### Search among crystals of three elements for a set Debye temperature

Task: find which of 12 crystals of three elements has a Debye temperature of 576 K, within 20 K. The Debye temperature is calculated for one candidate at a time, with MACE-MPA-0 in MACE 0.3.16. Earlier calculations give the mean nearest-neighbour distance of each candidate:

| candidate | mean nearest-neighbour distance (Å) |
|---|---|
| TiFe3B4 (Pm) | 1.9667 |
| Ag2Hg4Pd3 (Fmm2) | 2.8612 |
| TiCrC (P3m1) | 2.0230 |
| YWO4 (Cmmm) | 2.0384 |
| HfTi2N3 (P2/m) | 2.1529 |
| B6P5N (P31m) | 1.8428 |
| MgHgTe2 (P6_3mc) | 2.8376 |
| ZrMo2N3 (Cmc2_1) | 2.1747 |
| Fe5CuRh4 (P4/m) | 2.5743 |
| In3Pd8Sb (P-6m2) | 2.7182 |
| Ta2Zn2O7 (Fd-3m) | 2.0442 |
| Sn2SO3 (R-3m) | 2.2088 |

Guide for the choice: among crystals of three elements, a larger mean nearest-neighbour distance has mostly come with a lower Debye temperature in earlier results.

Start: Ag2Hg4Pd3, with a Debye temperature of 156 K. The value falls short. A crystal with a smaller mean nearest-neighbour distance should help. Sn2SO3, at 2.2088 Å, gives 330 K. Too low. We choose B6P5N, with a smaller mean nearest-neighbour distance of 1.8428 Å. It gives 852 K. A straight line through the last two results puts the target at a mean nearest-neighbour distance of about 2.0363 Å. Of those left, YWO4 comes nearest (2.0384 Å). It gives 443 K. The last two results, on a straight line, point to a mean nearest-neighbour distance of about 1.9748 Å. TiFe3B4 (1.9667 Å) is nearest and gives 759 K. A linear estimate puts the target at about 2.0082 Å in mean nearest-neighbour distance. The nearest candidate left is TiCrC, with 2.0230 Å. Result: 583 K. That matches the target of 576 K. This is the crystal sought.